# Finding the thickness of a film with (001) faces at which NiSi (P2_13) reaches a target mean nearest-neighbour distance

This search varies the thickness of a film with (001) faces for NiSi (P2_13) until its mean nearest-neighbour distance comes within 0.002 Å of 2.298 Å. Each run uses PBE in the unnamed plane-wave code. Runs are possible only at 4.5, 6.8, 9 and 11.3 Å.

At 9 Å, the first result is 2.332 Å. This exceeds the target, but one result cannot say which way to move. A second run at 11.3 Å gives 2.333 Å. The result moves further from the target, so we switch to the other side and run at 4.5 Å. It yields 2.299 Å. That is within the tolerance. The search ends after three runs.